The density of LaIn2SbO6 (P-3m1) should reach 6.55 g/cm³ within 0.01 g/cm³. The pressure is varied to find the point. Method: PBEsol, program: GPAW. The choice is limited to 0, 1.5, 3 and 6 GPa. Runs at other settings are not possible.

First setting 6 GPa. The value comes out as 6.75 g/cm³. The result is too high. From physics, pressure raises the density. That points to 1.5 GPa as the next setting. 1.5 GPa gives 6.56 g/cm³. This is close enough. The search is complete after two runs.